## Screening of crystals of space group Cm for volume per atom

Which of 12 crystals of space group Cm has a volume per atom of 15.249 Å³, within 0.600 Å³? The volume per atom is calculated for one candidate at a time with MACE-MPA-0 in MACE.

The table lists the known mean atomic mass of every candidate.

| candidate | mean atomic mass (u) |
|---|---|
| Si10GePb | 46.72 |
| Al2Ga2P3N | 37.54 |
| FeRuBi2O6 | 67.09 |
| HfTiGe2O8 | 41.63 |
| CaMg5Se6 | 52.95 |
| YAl2Ga2InAs6 | 70.56 |
| PbSb2S3O3 | 66.10 |
| Al3Ga3AsN5 | 36.26 |
| Li2TiCoO4 | 23.08 |
| NbSiC2 | 36.25 |
| ReMoAs2P2 | 82.33 |
| LaAlO3 | 42.78 |

The choice is guided by earlier results for crystals of space group Cm, in which the volume per atom is mostly larger where the mean atomic mass is higher.

Li2TiCoO4 is taken first and gives 9.221 Å³. To raise the result, HfTiGe2O8, with a higher mean atomic mass of 41.63 u, is calculated next: 11.934 Å³. A straight line through the last two results puts the target at a mean atomic mass of about 64.30 u. Of those left, PbSb2S3O3 comes nearest (66.10 u) and gives 20.087 Å³. The last two results, joined by a straight line, point to a mean atomic mass near 51.58 u. Among those left, CaMg5Se6 at 52.95 u is closest, and it gives 28.372 Å³. The value for CaMg5Se6 runs against the expected trend, and mean atomic mass alone does not determine the outcome. To lower the result, LaAlO3, with a lower mean atomic mass of 42.78 u, is calculated next: 14.692 Å³. This crystal meets the criterion, and the search concludes after five runs.